A search of crystals that contain lead for a prescribed maximum zone-centre phonon frequency without LO shift

The question considered here is which of 11 crystals that contain lead has a maximum zone-centre phonon frequency without LO shift of 186.72 cm⁻¹, within 20.00 cm⁻¹. The maximum zone-centre phonon frequency without LO shift is calculated for one candidate at a time with PBEsol in the unnamed plane-wave code.

Previous calculations have established the volume per atom of all candidates. The values are collected in the table that follows.

\begin{tabular}{lrr}
\hline
candidate & structure & volume per atom (Å³) \\
\hline
TiSnPb2O6 & R3m & 12.96 \\
V2Pb3O7 & I4/mmm & 12.48 \\
CaPb3Se2S2 & P4/mmm & 26.39 \\
CaTi2PbO6 & I-42m & 11.57 \\
PbSO4 & Pmn2\_1 & 14.91 \\
CdPbSe2 & P3m1 & 32.75 \\
Sn5PbS6 & C2/m & 23.97 \\
BaAl2Pb3Bi2O12 & I4mm & 13.25 \\
Ti12TlSnPb2 & P-6m2 & 17.71 \\
ZrTiPb2O6 & P2\_1/c & 12.95 \\
Au2Pb3O5F2 & I4/mmm & 15.36 \\
\hline
\end{tabular}

The choice follows a trend seen in earlier results for crystals that contain lead, in which a larger volume per atom mostly goes with a lower maximum zone-centre phonon frequency without LO shift.

The first calculation concerns V2Pb3O7, and the result is 533.85 cm⁻¹. This is too high, so a crystal with a larger volume per atom is taken next: Ti12TlSnPb2, whose volume per atom is 17.71 Å³. It gives 264.60 cm⁻¹. Since the value is too high, Sn5PbS6 is calculated next, its volume per atom (23.97 Å³) being larger. The result is 227.77 cm⁻¹. According to a linear estimate, a volume per atom of approximately 30.95 Å³ should meet the target. The nearest of the remaining crystals is CdPbSe2, whose volume per atom is 32.75 Å³, and the calculation gives 179.11 cm⁻¹. This crystal is the one sought, and the search concludes after four runs.